This search looks for the pressure that gives ZnPbTe2 (I4/mcm) a volume per atom of 25.97 Å³, to within 0.30 Å³. Each run is a PBE calculation in VASP. Calculations are available only at 0, 2, 4 and 8 GPa.

The search starts at 8 GPa. This gives 25.11 Å³.

So far the value was too low. The search moved to 2 GPa because pressure lowers the volume per atom. This run gave 27.69 Å³.

The results at 2 GPa and 8 GPa lie on either side of the target. So 4 GPa is tried next. It gives 26.67 Å³.

Neither 4 GPa nor 8 GPa gives a result within the tolerance, although the target of 25.97 Å³ lies between them. They are neighbouring settings. The closer value, 26.67 Å³, belongs to 4 GPa. A straight line between the two results reaches the target at about 5.8 GPa.

The table below lists all runs described above, in the order in which they were made.

| pressure (GPa) | volume per atom (Å³) |
|---|---|
| 8 | 25.11 |
| 2 | 27.69 |
| 4 | 26.67 |